Calculations with Stillinger-Weber in LAMMPS are carried out at several values of the share of Zn replaced by Hg until the lattice parameter c of ZnSe (wurtzite) lies within 0.02 Å of 6.78 Å. Calculations are available at the following settings only: 0, 25, 50, 75 and 100 %.

The search begins at 100 %, which gives 7.03 Å. At the extreme setting used first, the value was too high. This leaves only the settings on one side to be tried. The run at 50 % gives 6.78 Å. The result meets the target within the tolerance, and the search stops here, after two runs.